This section asks which pressure gives LiGaTe2 (I-42d) a density of 5.03 g/cm³, within 0.01 g/cm³. Each run is an LDA calculation in GPAW 26.7.0. Runs are only possible at the following settings: 0, 0.5, 1 and 2 GPa.

The search begins at 0 GPa, with a result of 4.89 g/cm³.

So far the value is too low. Since pressure raises the density, the next run moves to the side that this points to, with 1 GPa, and gives 5.03 g/cm³. With the result inside the tolerance around the target of 5.03 g/cm³, the search is complete.